### Screening crystals that contain titanium for a target density of states near the Fermi level

Which of 11 crystals that contain titanium has a density of states near the Fermi level of 0.552 states/eV per atom, to within 0.010 states/eV per atom? We calculate the density of states near the Fermi level for one candidate at a time, using rev-vdW-DF2 in CP2K 2026.2. The crystal structures used here had already been relaxed with PBE, which is a different method.

Before we start, here is the mean atomic mass of each candidate, which is known in advance.

| candidate | mean atomic mass (u) |
|---|---|
| TiNbCN (P4/mmm) | 41.70 |
| ZrHfTiN3 (P3m1) | 59.93 |
| TiTaSi2 (R-3m) | 71.25 |
| TiN (rock salt) | 30.94 |
| Ti2Ta2Si3Ge (Pmm2) | 76.81 |
| TiAl6Mo (C2/m) | 38.21 |
| Zr3Ti2N5 (C2/m) | 43.94 |
| Hf2Ti2CN (Pm) | 79.79 |
| TiPt8 (I4/mmm) | 178.72 |
| TiSi2 (Cmcm) | 34.68 |
| TiSi (Pnma) | 37.98 |

For crystals that contain titanium, earlier results suggest that the density of states near the Fermi level is mostly higher where the mean atomic mass is higher. This is our guide in choosing the next candidate.

1. We begin with TiSi2, which gives a density of states near the Fermi level of 0.271 states/eV per atom.
2. The result is below the target, so the next candidate should have a higher mean atomic mass. We choose Ti2Ta2Si3Ge, with 76.81 u, and get 0.456 states/eV per atom.
3. That is too low, so we pick a crystal with a higher mean atomic mass: Hf2Ti2CN, whose mean atomic mass is 79.79 u. It gives 0.557 states/eV per atom.

This lies within the tolerance, so we have found our crystal after three runs.